Runs with SevenNet-l3i5 in SevenNet 0.13.0 are used to locate the share of As replaced by Sb at which the transverse speed of sound of Ga4In2As5P (Pm) equals 2.04 km/s, within 0.02 km/s. Only the following settings are open for runs: 20, 60, 80 and 100 %.

Initial setting 100 %. Result: 1.87 km/s. The starting setting was the end of the available range, and its value was too low. The search can move in one direction only. Next: 80 %, giving 1.95 km/s. The last two runs, joined by a straight line, put the target near 57 %. At 60 %, the nearest setting, the result is 2.05 km/s. The target was 2.04 km/s, and this result is within tolerance. Done.